# Searching crystals that contain gallium for a wanted band gap

Which of 13 crystals that contain gallium has a band gap of 1.1 eV, within 0.2 eV? To find out, we run LDA calculations in FLEUR, one candidate per run. Just so it's clear where the structures come from, they had been relaxed with PBEsol beforehand, not with the method used for these values. Already known for each candidate is its mean atomic mass, shown below.

| candidate | mean atomic mass (u) |
|---|---|
| GaCuS2 (P6_3/mmc) | 49.35 |
| Li3Al2GaO6 (C2/m) | 20.04 |
| Li3Ga2 (R-3m) | 32.05 |
| SrGa2 (P6/mmm) | 75.69 |
| AlGaO3 (R3c) | 28.94 |
| Ga2Cu2SeS3 (C2) | 55.21 |
| AlGa2Sb2As (P3m1) | 80.81 |
| AlGa2InO6 (P-3m1) | 37.72 |
| AlGaAsP (Pmm2) | 50.65 |
| GaInSbAs (C2/m) | 95.31 |
| NbGaFe2 (Heusler) | 68.58 |
| Ga4As3P (Pmm2) | 66.83 |
| LiGaO2 (R-3m) | 27.17 |

Going by earlier results for crystals that contain gallium, those whose mean atomic mass is higher mostly have a band gap that is smaller. That steers the next pick. Starting with AlGa2Sb2As, we get a band gap of 0.0 eV. The result lies below the target. The next candidate therefore has a lower mean atomic mass, namely Ga4As3P at 66.83 u, and gives 0.6 eV. If the change between the last two results were linear, the target would sit at a mean atomic mass of about 55.18 u. Among those left, Ga2Cu2SeS3 is closest at 55.21 u. It gives 0.5 eV. That didn't go as expected. With Ga2Cu2SeS3 we landed further from the target, so clearly the mean atomic mass isn't all that matters. With the result too low, the search turns to a lower mean atomic mass. AlGaAsP, with 50.65 u, gives 1.1 eV. This is the crystal that meets 1.1 eV, and we stop.